Target for Cs2Zn3SeN2 (P6/mmm): minimum direct gap of 0.642 eV, tolerance 0.020 eV. The setting varied is pressure. Calculations use PBE in GPAW. Only 0, 1.5, 3 and 4.5 GPa are open for calculation.

The starting run, at 0 GPa, yields 0.347 eV. Starting at an end of the range gave a value that was too low. That leaves settings on one side only. The next run uses 3 GPa and gives 0.629 eV. That meets the target of 0.642 eV within tolerance. Search closed after two runs.